## Setting the lattice parameter a of Al4CO4 (Cmc2_1) through the share of Al replaced by Ga

At what share of Al replaced by Ga does the lattice parameter a of Al4CO4 (Cmc2_1) come to 5.85 Å, within 0.01 Å? The runs below, done with MACE-MPA-0 in MACE, answer this. Keep in mind that we can run it at 0, 37.5, 50, 87.5 and 100 %, and at no other setting.

I started at 87.5 %, which gave 5.96 Å. This is above the target, but a single run doesn't show which way to move. A second run at 50 % gave 5.87 Å. Drawing a straight line through the last two results puts the target at roughly 42 %. The closest setting I could use was 37.5 %, and it gave 5.84 Å. That meets the target within the tolerance, so there was no need to go further. In all, the search used three runs.

The table below lists every run from the steps above, in the order they were done.

| share replaced (%) | a (Å) |
|---|---|
| 87.5 | 5.96 |
| 50 | 5.87 |
| 37.5 | 5.84 |